Here we search for the thickness of a film with (11-20) faces that gives AlGaInP3 (P3m1) an ionisation energy of 5.464 eV, within 0.002 eV. Each run is a calculation with PBEsol+D3(BJ) in VASP 6.6.1. A different method, PBEsol, was used earlier to relax the crystal structures. Only the settings 4, 5.9, 7.9 and 9.9 Å can be used for the runs, so we have to pick from this list.

Our first run is at 9.9 Å. It gives 5.394 eV. Here is what we know so far: the first run used the end of the range, and its value is too low. The remaining settings all lie on one side of it. Trying 7.9 Å next, we get 5.459 eV. That was the right direction, but we are still short of the target. Going on to 5.9 Å gives 5.464 eV. That is close enough to the target of 5.464 eV, so the search stops here after three runs.